This example shows how to search for the thickness of a film with (001) faces that brings the mean nearest-neighbour distance of NbIrSi (Pnma) to 2.4605 Å, within 0.0010 Å. Each run is a PET-OMAD-S calculation in UPET 0.3.1. Only the following settings are available for the runs: 3.6, 7.3, 10.9 and 14.5 Å.

A first run at 3.6 Å returns 2.4457 Å. Because the first run was already at an extreme setting and came out too low, only settings in the other direction remain. We therefore move to 10.9 Å, which gives 2.4693 Å.

The target lies between the results at 3.6 Å and 10.9 Å, so we try 7.3 Å, which lies between them. It gives 2.4611 Å. That falls within the tolerance, and the search is complete.